Elastic constant C13 across crystals of space group P3m1 that contain carbon: a screening study

The question is which of 12 crystals of space group P3m1 that contain carbon has an elastic constant C13 of 38.88 GPa, within 7.00 GPa. The elastic constant C13 is calculated for one candidate at a time with PET-OMat-S in UPET. Listed below is the formation energy of every candidate, as obtained in earlier calculations.

```
candidate    formation energy (eV/atom)
TaSi2Ge2C                        0.3025
TiSnPbC                          0.4749
Ge5Sn2C                          0.4588
TaVCN                           -0.7262
NbWMo2Si2C2                     -0.1537
Zr4Ta2CN5                       -1.1343
NbMoCN                          -0.3984
Ta2Mo4CN5                       -0.5433
NbMoSiC                         -0.2185
Cr3Al2WC2                       -0.1617
VMoC                            -0.3520
ZrHfCN                          -1.2714
```

Guiding the choice is a trend seen in earlier results for crystals of space group P3m1 that contain carbon, where a higher formation energy mostly goes with a lower elastic constant C13.

A first calculation, for TaVCN, yields an elastic constant C13 of 150.12 GPa.

This is too high, so a crystal with a higher formation energy is next: TaSi2Ge2C, with 0.3025 eV/atom. It gives 70.33 GPa.

With the result too high, TiSnPbC is chosen for its higher formation energy of 0.4749 eV/atom. It yields 39.95 GPa.

This crystal is the one the search was looking for, found after three runs.